The search ran over 11 crystals that contain yttrium, looking for a maximum atomic spin moment of 0.62 μB within 0.10 μB. Candidates were calculated one after another with PBE in VASP 6.6.1. The structures we used had already been relaxed with PBEsol, a different method from the one used here.

Earlier calculations had already given us the density of states near the Fermi level of all the candidates. They are listed here.

| candidate | structure | DOS within 0.2 eV of the Fermi level (states/eV per atom) |
|---|---|---|
| YRu3Sn2 | P6/mmm | 0.98 |
| YVO3 | Imma | 0.53 |
| Y2MnCoO6 | P-6m2 | 0.42 |
| YRu3Pb2 | P6/mmm | 1.02 |
| YCrGe2 | Cmcm | 0.63 |
| Y2CoNiO6 | P-6m2 | 0.72 |
| YCrAsS | P4/nmm | 0.25 |
| Y2Ti2S3O3 | P-4m2 | 0.50 |
| Y2AlCoO6 | P-6m2 | 0.38 |
| BaY2MnO5 | Immm | 0.22 |
| Y2CrCoO6 | P-6m2 | 0.62 |

We relied on a trend from earlier results for crystals that contain yttrium: a higher density of states near the Fermi level mostly came with a smaller maximum atomic spin moment.

1. The search began with BaY2MnO5, at 3.81 μB.
2. Since the result was above the target, we moved to a higher density of states near the Fermi level and took YRu3Sn2 (0.98 states/eV per atom), which gave 0.27 μB.
3. With the result below the target, we chose Y2CoNiO6, which had a lower density of states near the Fermi level at 0.72 states/eV per atom, and got 1.74 μB.

The search came up empty. What we had computed, together with the rule behind the search, put the wanted density of states near the Fermi level between 0.72 states/eV per atom and 0.98 states/eV per atom. When we went through the candidates not yet tried, none of them had a density of states near the Fermi level in that interval. Our closest result was 0.27 μB, for YRu3Sn2.